Here, 9 crystals that contain sulfur are candidates, and the task is to find one whose maximum zone-centre phonon frequency without LO shift is 411.4 cm⁻¹, within 7.0 cm⁻¹. Maximum zone-centre phonon frequency without LO shift is calculated for each in turn with PBE in VASP. The table below lists the mean nearest-neighbour distance of each candidate, taken from earlier calculations.

```json
[
  {"candidate": "NaLuSeS (I4_1md)", "mean nearest-neighbour distance (Å)": 2.73},
  {"candidate": "Zn2CdHgS4 (P3m1)", "mean nearest-neighbour distance (Å)": 2.43},
  {"candidate": "Zn4SeS3 (P3m1)", "mean nearest-neighbour distance (Å)": 2.37},
  {"candidate": "Hf2SN2 (P-3m1)", "mean nearest-neighbour distance (Å)": 2.26},
  {"candidate": "Zn3CdSe2S2 (P3m1)", "mean nearest-neighbour distance (Å)": 2.44},
  {"candidate": "Zn2PbSe2S (P-3m1)", "mean nearest-neighbour distance (Å)": 2.73},
  {"candidate": "MgZn2Se2S (P-3m1)", "mean nearest-neighbour distance (Å)": 2.65},
  {"candidate": "AlInS3 (P6_3/mmc)", "mean nearest-neighbour distance (Å)": 2.44},
  {"candidate": "NaLiS (P6_3/mmc)", "mean nearest-neighbour distance (Å)": 2.59}
]
```

In earlier results for crystals that contain sulfur, crystals with a larger mean nearest-neighbour distance mostly show a lower maximum zone-centre phonon frequency without LO shift, and the candidates are chosen accordingly.

The first candidate is Hf2SN2, with a maximum zone-centre phonon frequency without LO shift of 605.3 cm⁻¹. Too high. Next comes NaLiS, whose mean nearest-neighbour distance is larger at 2.59 Å, and it gives 430.1 cm⁻¹. A straight line through the last two results puts the target at a mean nearest-neighbour distance of about 2.63 Å. Of those left, MgZn2Se2S comes nearest (2.65 Å), and it gives 275.7 cm⁻¹. After three runs, no crystal matching the target of 411.4 cm⁻¹ was found. The results and the search rule place the required mean nearest-neighbour distance between 2.59 Å and 2.65 Å. No remaining candidate lies in this interval. Closest so far: NaLiS, with 430.1 cm⁻¹.